Using PBEsol in FLEUR, I went through 15 crystals that contain zirconium one at a time to find one with a Fermi velocity of 6.1 ×10⁵ m/s, allowing 0.2 ×10⁵ m/s. The crystal structures had been relaxed with r2SCAN before these calculations.

Here is the mean atomic mass for each candidate, which was known beforehand.

```
candidate,mean atomic mass (u)
ZrTiCN (P4/mmm),41.3
Zr3Ag (I4/mmm),95.4
Zr3Sn (I4/mmm),98.1
MgZr (R-3m),57.8
MgZr3 (I4/mmm),74.5
ZrC (rock salt),51.6
ZrVN2 (R-3m),42.5
ZrPbPI (R3m),114.1
ZrTaC2 (R-3m),74.0
ZrTiN2 (R-3m),41.8
LuZrN2 (R-3m),73.6
ZrNbPt2 (Amm2),143.6
ZrVC2 (R-3m),41.5
ZrNbCN (R3m),52.5
ZrAl (P4/mmm),59.1
```

I relied on a trend seen in earlier results for crystals that contain zirconium: a higher mean atomic mass mostly came with a lower Fermi velocity.

1. I started with Zr3Ag, which gave 2.8 ×10⁵ m/s.
2. That was too low, so I took a crystal with a lower mean atomic mass next: ZrTiCN, with a mean atomic mass of 41.3 u. It gave 6.1 ×10⁵ m/s.

That was within the tolerance of the target, so this crystal was the one I was looking for.